The aim is to find the pressure at which the minimum direct gap of BaPbPI (Pmm2) reaches 1.231 eV, to within 0.005 eV. This is determined from calculations with HSE06 in PySCF. Before these calculations, the structures had been relaxed using PBE. Runs can be carried out at 0, 0.5, 1, 1.5 and 2 GPa, and nowhere in between.

The first run, at 0 GPa, gives 1.309 eV.

A value above the target from the first run, taken at an end of the range, leaves only one direction open. Next in that direction is 1 GPa, with a result of 1.231 eV.

The result is within the tolerance, and no further runs are needed.